Using VASP with PBE+D3(BJ), ionisation energy is calculated candidate by candidate to find which of 11 films with (11-20) faces reaches 6.7 eV within 0.1 eV. Geometry relaxation had been carried out with LDA before these calculations. From earlier calculations, the band gap of every candidate is already known and is given in the following table.

| candidate | crystal structure | film | band gap (eV) |
|---|---|---|---|
| TlBiTeSe(11-20) | R3m | 8.7 Å | 0.801 |
| SiGe2C(11-20) | R3m | 3.5 Å | 0.712 |
| GaBSbAs(11-20) | R3m | 7.6 Å | 0.537 |
| Mg2ZnCdO4(11-20) | P3m1 | 8.2 Å | 1.681 |
| GaAlP2(11-20) | P3m1 | 9.6 Å | 1.689 |
| MgSiO3(11-20) | R-3 | 9.4 Å | 3.806 |
| InBP2(11-20) | R3m | 7.2 Å | 0.567 |
| SiGeSn2(11-20) | R3m | 8.4 Å, H-capped | 0.802 |
| GaAuTe2(11-20) | P3m1 | 8.8 Å | 0.825 |
| Al4C3(11-20) | R-3m | 8.3 Å | 0.965 |
| In2SbAs(11-20) | R3m | 8.8 Å | 0.818 |

For films with (11-20) faces, earlier results show that a larger band gap mostly goes with a higher ionisation energy. This trend guides the choice of the next candidate. Starting with SiGeSn2(11-20) yields 4.5 eV. A larger band gap is needed, and MgSiO3(11-20) (3.806 eV) is calculated next, returning 6.7 eV. With this, the crystal sought is found after two runs.